Goal for LiC (Immm): find the biaxial strain in the (001) plane that gives a volume per atom of 11.70 Å³, to within 0.02 Å³. Runs are done in ABINIT 10.8.3 at the PBEsol level. We can set up runs at -0.8, 0, +0.8 and +1.6 % and at no other setting.

Starting at 0 %, the calculation gives 11.40 Å³. Stretching a crystal usually gives it more volume. With the value too low, that points to +1.6 % as the next setting. Result: 11.71 Å³. That is within the tolerance of the target, so the search stops here. An interpolated estimate for exactly 11.70 Å³ is about +1.548 %.